## Search over biaxial strain in the (001) plane for a set mean nearest-neighbour distance of Ga7SbAs6 (I-4m2)

The question is which biaxial strain in the (001) plane brings the mean nearest-neighbour distance of Ga7SbAs6 (I-4m2) to 2.464 Å, within 0.001 Å. Calculations with PBEsol in VASP answer it. The available settings are -1.6, -0.8, 0, +0.8 and +1.6 %. No others can be run.

Run one is at 0 %. It gives 2.471 Å.

The value so far is too high. It is known that stretching a crystal usually moves its atoms apart. This points to −1.6 %. The run there gave 2.457 Å.

The linear estimate from the last two runs is about −0.80 %. The closest setting on offer is −0.8 %. The result is 2.464 Å.

This matches the target within the tolerance. The search ends here.